## Finding the biaxial strain in the (100) plane at which NbFePb2O6 (P4/mmm) reaches a chosen mean nearest-neighbour distance

Our question concerns NbFePb2O6 (P4/mmm): for which biaxial strain in the (100) plane is its mean nearest-neighbour distance equal to 2.1398 Å, within a tolerance of 0.0007 Å? We answer it by calculation, using SevenNet with SevenNet-0. Only the settings -1, -0.5, 0, +0.5 and +1 % are available for the calculations.

We begin at +1 % and obtain 2.1538 Å. The current value is too high. From physics we expect the following: stretching a crystal usually moves its atoms apart. Following this, we continue with +0.5 % and obtain 2.1529 Å. The last step went in the right direction but not far enough, so we go further, to 0 %. This gives 2.1513 Å. Since the last step brought us closer without reaching the target, we continue in the same direction to -0.5 %. The result is 2.1454 Å. A linear estimate from the last two runs places the target near -0.97 %. The closest setting we can use is -1 %, and there the result is 2.1396 Å. Since this value is close enough to the target of 2.1398 Å, the search is complete. It took five runs.